**Biaxial strain in the (001) plane required for a given mean nearest-neighbour distance of TiWN (Cm)**

At which biaxial strain in the (001) plane does the mean nearest-neighbour distance of TiWN (Cm) equal 2.059 Å, within 0.001 Å? PBEsol calculations in VASP 6.6.1 are used to answer this. Runs are available at -2.25, -1.5, -0.75 and 0 % and at no intermediate or further settings.

The run at 0 % is the first and gives 2.065 Å.

It is known that stretching a crystal usually moves its atoms apart. With the current value too high, this points to -1.5 % as the next setting. The run gave 2.053 Å.

A linear estimate based on the last two runs gives -0.75 %. This is rounded to the nearest available setting, -0.75 %, which gives 2.059 Å.

The target is reached at -0.75 %, where the value is 2.059 Å.